Which of these 11 crystals of space group R-3 has a minimum direct gap of 1.613 eV? We accept anything within 0.100 eV and check candidates one by one with r2SCAN+rVV10 calculations in the unnamed code. Earlier calculations give us the mean nearest-neighbour distance of every candidate, as listed here:

| candidate | mean nearest-neighbour distance (Å) |
|---|---|
| ZnPbO3 | 2.06 |
| Ba2TaBiO6 | 2.17 |
| ZnSiO3 | 1.81 |
| Ba2LaTaO6 | 2.18 |
| FeBr3 | 2.53 |
| Li2TaNbO6 | 1.97 |
| La2TiPbO6 | 2.10 |
| ZnSnO3 | 2.02 |
| ZnGeO3 | 1.89 |
| AgBiP2Se6 | 2.33 |
| MgTiO3 | 1.90 |

Earlier results for crystals of space group R-3 show that those with a larger mean nearest-neighbour distance mostly have a smaller minimum direct gap, and we use this to guide the choice.

Our first choice is ZnGeO3, and we get 3.389 eV. The result exceeds the target, so a larger mean nearest-neighbour distance is needed. Ba2TaBiO6 has 2.17 Å and gives 2.883 eV. Too high. AgBiP2Se6, whose mean nearest-neighbour distance is 2.33 Å, is larger in mean nearest-neighbour distance and gives 1.670 eV. So this crystal is the one we wanted, and we are done.